Using PBE in VASP, we search 12 vanadium-doped crystals that contain tantalum for one with a change in volume per atom of -0.74 %, allowing a deviation of 0.02 %. Candidates are calculated one at a time.

Earlier calculations give the distance to the site's neighbours for every candidate, as shown in the following table.

| candidate | crystal structure | defect | mean distance to neighbours (Å) |
|---|---|---|---|
| Ta3CN2 | P-6m2 | V-doped, cell of 24 atoms | 2.1984 |
| TiTaAl6 | P4/mmm | V-doped, +1% biaxial strain in the (001) plane, cell of 32 atoms | 2.8148 |
| TaC | rock salt | V-doped, cell of 32 atoms | 2.2044 |
| TaNb3N4 | P-6m2 | V-doped, cell of 32 atoms | 2.1928 |
| Ta | bcc | V-doped, cell of 32 atoms | 2.8205 |
| TiTaSi2C4 | P3m1 | V-doped, cell of 32 atoms | 1.9490 |
| TaCuS2 | P6_3mc | V-doped, cell of 32 atoms | 2.4390 |
| TaNbWP3 | P3m1 | V-doped, cell of 24 atoms | 2.4705 |
| Ta2NbAl9 | Fmmm | V-doped, cell of 36 atoms | 2.7996 |
| Ta2NbSi6 | C222 | V-doped, cell of 36 atoms | 2.6612 |
| TaNb3Al12 | Pmmm | V-doped, cell of 32 atoms | 2.7972 |
| Ta2NbC2 | R-3m | V-doped, cell of 35 atoms | 2.0734 |

In earlier results for vanadium-doped crystals that contain tantalum, the distance to the site's neighbours and the change in volume per atom mostly rise together, so a larger distance to the site's neighbours points to a larger change in volume per atom. This guides the choice.

1. The first candidate is V-doped TiTaAl6, with a change in volume per atom of -0.58 %.
2. That is too high. Moving to a smaller distance to the site's neighbours, we take V-doped Ta2NbSi6, whose distance to the site's neighbours is 2.6612 Å. Its result is -0.97 %.
3. The linear estimate from the last two results is a distance to the site's neighbours of about 2.7518 Å. The closest remaining candidate is V-doped TaNb3Al12, with 2.7972 Å, and it yields -0.90 %.
4. The value lies below the target. We therefore choose a crystal with a larger distance to the site's neighbours, namely V-doped Ta2NbAl9 (2.7996 Å), which gives -0.75 %.

This crystal is the one we were looking for, so the search ends after four runs.